## Finding the biaxial strain in the (010) plane at which Cd7Te2Se2S3 (Imm2) reaches a target in-plane stress

To find the biaxial strain in the (010) plane that gives Cd7Te2Se2S3 (Imm2) an in-plane stress of 0.71 GPa (within 0.07 GPa), I ran a series of PBE calculations in VASP. Only the following settings can be run: -1, -0.5, +0.5 and +1 %.

At +0.5 % the result is 0.36 GPa.

Here it helps to recall that more stretching needs more tensile stress. The value is currently too low, so the next run uses +1 % and gives 0.71 GPa.

That counts as a match for the target, and the search is finished after two runs.